Matching a wanted effective electron mass within a set of crystals that contain indium

The aim is to find, among 10 crystals that contain indium, a crystal whose effective electron mass is 0.31 mₑ to within 0.01 mₑ. Candidates are calculated one after another using rSCAN in GPAW 26.7.0. The crystal structures had been relaxed beforehand with PBEsol.

For each candidate, the minimum direct gap has already been calculated. These values are as follows.

<table>
<tr><th>candidate</th><th>minimum direct gap (eV)</th></tr>
<tr><td>Y2GaInO6 (R3)</td><td>3.650</td></tr>
<tr><td>Al4GaInN6 (Cm)</td><td>2.874</td></tr>
<tr><td>ZnIn4CdO8 (F-43m)</td><td>1.720</td></tr>
<tr><td>AlGaIn2O6 (P-6m2)</td><td>2.748</td></tr>
<tr><td>Ga3In2N5 (C2)</td><td>1.123</td></tr>
<tr><td>Sc2GaInO6 (R3)</td><td>4.077</td></tr>
<tr><td>GaInTeS (Pmn2_1)</td><td>1.357</td></tr>
<tr><td>InAlN2 (R3m)</td><td>1.243</td></tr>
<tr><td>AlInO3 (P6_3/mmc)</td><td>3.310</td></tr>
<tr><td>Al2GaInN4 (P-42m)</td><td>2.446</td></tr>
</table>

Among crystals that contain indium, a larger minimum direct gap has in earlier results mostly gone together with a larger effective electron mass. The search makes use of this tendency.

Calculation begins with Sc2GaInO6, which gives 0.41 mₑ. Since the value exceeds the target, the next candidate has a smaller minimum direct gap. This is AlGaIn2O6 (2.748 eV), which yields 0.26 mₑ. A straight line through the last two results puts the target at a minimum direct gap of about 3.191 eV. Of the remaining candidates, AlInO3 comes closest (3.310 eV), and it gives 0.29 mₑ. A linear estimate places the target at a minimum direct gap of about 3.685 eV. The closest remaining choice, Y2GaInO6 with 3.650 eV, returns 0.37 mₑ. Result: no crystal found. Judging by the results so far and the rule that guided the search, the minimum direct gap of the sought crystal is expected to lie between 3.310 eV and 3.650 eV. No untried candidate lies in this interval. The closest result was 0.29 mₑ, for AlInO3.